**The transverse strain of Co4Ni4Si3Ge (Pm) as a function of strain along [010] under uniaxial stress**

Calculations with PBE in VASP 6.6.1 serve to find the strain along [010] under uniaxial stress that brings the transverse strain of Co4Ni4Si3Ge (Pm) to 0.8 %, to within 0.1 %. Calculations are available only at -2, -1, +1 and +2 %, so the answer must be chosen from these settings.

The search begins at -1 % with a value of 0.4 %.

Because a crystal that is stretched in one direction usually shrinks across it, a value that is too low calls for a move to -2 %. That setting gives 0.8 %. This agrees with the target of 0.8 % within the tolerance, so the search ends after two runs.